### Memo: shear strain between [110] and [001] needed to reach a target mean nearest-neighbour distance for CaMnBi2 (P4/nmm)

This memo reports a search for the shear strain between [110] and [001] at which CaMnBi2 (P4/nmm) has a mean nearest-neighbour distance of 3.056 Å, to within 0.001 Å. All runs use PBE in GPAW 26.7.0. Runs are available only at 0, +1.5, +3 and +4.5 %.

Starting at +4.5 % yields 3.046 Å. Too low at the extreme setting means every candidate left lies on one side of it. The next run uses +3 % and returns 3.051 Å.

From the last two points, a linear estimate places the target at about +1.5 %. The run at +1.5 %, the closest setting, returns 3.056 Å. This lies within tolerance of the target of 3.056 Å, and the search ends after three runs.